# Finding the biaxial strain in the (001) plane that gives Sr2CrReO6 (Fm-3m) a set mean nearest-neighbour distance

For Sr2CrReO6 (Fm-3m), we search for the biaxial strain in the (001) plane that brings the mean nearest-neighbour distance to 2.1279 Å. A result within 0.0007 Å counts as a match. The method is MACE-MPA-0, and the program is MACE 0.3.16. The runs are limited to -1, -0.5, 0, +0.5 and +1 %.

We start at +0.5 %. The result is 2.1407 Å.

The result was too high, so the setting had to change. From physics, stretching a crystal usually moves its atoms apart. This points to 0 %, which gave 2.1405 Å.

We moved in the right direction but did not reach the target. So we continue to -0.5 %. The result is 2.1341 Å.

Fitting a straight line to the last two runs, we expect the target at about -0.98 %. We run at -1 %, as close as we can get. The result is 2.1277 Å.

This result is within the tolerance. The search took four runs in total.

Here are all the runs, from first to last.

| strain (%) | mean nearest-neighbour distance (Å) |
|---|---|
| 0.5 | 2.1407 |
| 0 | 2.1405 |
| -0.5 | 2.1341 |
| -1 | 2.1277 |